The share of O replaced by S at which Li2SnO3 (Cmc2_1) attains a prescribed density

The question is at which share of O replaced by S the density of Li2SnO3 (Cmc2_1) reaches 3.309 g/cm³, within 0.060 g/cm³. It is answered by calculations with PBEsol in VASP. At settings other than 0, 16.7, 66.7, 83.3 and 100 %, no runs could be done.

Starting at 100 %, one obtains 2.894 g/cm³. Since the search began at an end of the range and the result there is too low, only one side of the range is left to examine. The calculation at 83.3 % gives 3.057 g/cm³. A linear estimate from the last two results places the target near 57 %. The run is made at 66.7 %, the closest available setting, and yields 3.289 g/cm³. This result is close enough to the target of 3.309 g/cm³, so the search stops here, after three runs in total.